**Selecting among crystals of four elements by their mean nearest-neighbour distance**

The question here is which of 11 crystals of four elements has a mean nearest-neighbour distance of 2.312 Å to within 0.020 Å. We calculate the mean nearest-neighbour distance candidate by candidate with r2SCAN, using VASP.

The table below gives the mean atomic mass of each candidate, which is known beforehand.

```
candidate            mean atomic mass (u)
YScGa2N4 (Cm)                          41
Al6As3PN2 (P31m)                       37
ZnIn4P4S (R3m)                         68
GeSb2Te2Se2 (I-4m2)                   104
RbKSn2O3 (R-3m)                        59
NiIr2RuSi8 (Cmmm)                      64
TiCrAgS4 (Imma)                        48
Al6Sb3AsP2 (Cm)                        55
AlGaIn4Sb6 (Pm)                       107
Mg3Zn2Cd3Te8 (Pm)                      98
HfAlIrRu (F-43m)                      125
```

In earlier results for crystals of four elements, candidates with a higher mean atomic mass mostly also had a larger mean nearest-neighbour distance, so we let the mean atomic mass steer the search.

First in line is YScGa2N4. Its mean nearest-neighbour distance is 2.103 Å. This is too low, so we turn to a crystal with a higher mean atomic mass: NiIr2RuSi8, whose mean atomic mass is 64 u. It gives 2.383 Å. The last two results, joined by a straight line, suggest a mean atomic mass of about 58 u. Among the remaining crystals, RbKSn2O3 with 59 u is closest. Its result is 2.324 Å. That result lies within the tolerance, which makes this crystal the one sought. The search took three runs in total.